We seek the biaxial strain in the (001) plane at which In4Sb3I3 (P2/m) has a density of 6.11 g/cm³, to within 0.01 g/cm³, and we use PBEsol in the unnamed code to find it. We can run the calculation only at -2.25, -1.5, -0.75 and 0 %.

We begin at 0 % and obtain 6.04 g/cm³.

So far the value is too low. Given that stretching a crystal usually lowers its density, the search turns to −0.75 %, where the calculation yields 6.11 g/cm³.

The value falls within the tolerance, which concludes the search.